Among 12 crystals that contain arsenic, the aim is to find one whose volume per atom is 12.4 Å³, within 0.7 Å³. Each candidate is calculated in turn with PBEsol using VASP. Already available for all candidates is the mean atomic mass, listed here:

```
candidate    structure  mean atomic mass (u)
Ga3In3As2N4       P3m1                 63.29
RbCd2AsSe        I-4m2                 92.84
Al2GaAsN4        P-42m                 31.83
Y4As3P           Pm-3m                 76.42
Al3InAsP3           Cm                 45.45
FeAsO4            Cmcm                 32.46
TlAsF6             R-3                 49.16
BaHg2As2        I4/mmm                137.67
B6AsP2N3            Cm                 20.31
Sc2InAs2P        P-6m2                 64.26
AlGa2AsN4        P-42m                 37.17
GaIn5SbAs5        P3m1                 95.02
```

For crystals that contain arsenic, earlier results suggest that the volume per atom is mostly larger where the mean atomic mass is higher. The choice of candidates follows this trend. The first candidate is TlAsF6, with a volume per atom of 15.3 Å³. Too high, so AlGa2AsN4 is tried next, with a lower mean atomic mass of 37.17 u. Its result is 12.1 Å³. Since the value is within the tolerance, this crystal is the answer, and no further crystals need to be checked.